## Finding the biaxial strain in the (11-20) plane at which InCuO2 (P6_3/mmc) has the desired volume per atom

At what biaxial strain in the (11-20) plane does the volume per atom of InCuO2 (P6_3/mmc) reach 13.896 Å³, within 0.020 Å³? This is determined by calculations with PBEsol in VASP 6.6.1. Runs can be carried out at the following settings only: -1.6, -0.8, 0, +0.8 and +1.6 %.

A first run is made at −1.6 %. It gives 13.488 Å³. As stretching a crystal usually gives it more volume, and the present result is too low, the setting −0.8 % lies on the appropriate side. Its run gives 13.584 Å³.

The last two runs, joined by a straight line, point to about +1.80 %. At +1.6 %, the nearest setting available, the result is 13.903 Å³. The result lies within the tolerance of the target value, so the search is complete after three runs.